Screening of crystals of space group P-42m for a chosen mean nearest-neighbour distance

Among 15 crystals of space group P-42m, I searched for one whose mean nearest-neighbour distance is 2.43 Å to within 0.02 Å. Each candidate was calculated separately with PET-OMAD-S in UPET.

Below, each candidate is shown with its mean atomic mass, known in advance.

| candidate | mean atomic mass (u) |
|---|---|
| In4AsPN2 | 74 |
| Ga4SbAs2P | 73 |
| AlGaIn2Sb4 | 102 |
| LiVCu2S4 | 39 |
| In4Sb2AsP | 101 |
| Na2CaYCuS4 | 41 |
| Zn4Te2SeS | 78 |
| AlGa2InP4 | 51 |
| Li6WSiS8 | 32 |
| Li2VCuS4 | 32 |
| Ga2In2Sb3P | 96 |
| Al2CdTe4 | 97 |
| Al4Bi2SbAs | 90 |
| YAl2GaN4 | 34 |
| MgCd5As4 | 89 |

Earlier results for crystals of space group P-42m show that those with a higher mean atomic mass mostly have a larger mean nearest-neighbour distance. I use this to guide the choice. Starting candidate: LiVCu2S4, result 2.24 Å. Since the value falls short of the target, I took Ga4SbAs2P, whose mean atomic mass is higher at 73 u. The result was 2.44 Å. With this result inside the tolerance, I have found the crystal, after two runs.